### Finding the right pressure for a target net spin moment per atom of Mn3Fe3GeSn (P-6m2)

For Mn3Fe3GeSn (P-6m2), which pressure brings the net spin moment per atom to 1.331 μB, give or take 0.004 μB? We find out by running PBEsol in Quantum ESPRESSO. Keep in mind that the runs are limited to 0, 2.5, 5 and 10 GPa.

Starting at 0 GPa, we obtain 1.357 μB. We started at the edge of the range and landed too high. From here the search can only go one way, so we try 2.5 GPa. This gives 1.329 μB.

This is within the tolerance, and no further runs are needed. For exactly 1.331 μB, interpolation between the runs gives about 2.32 GPa.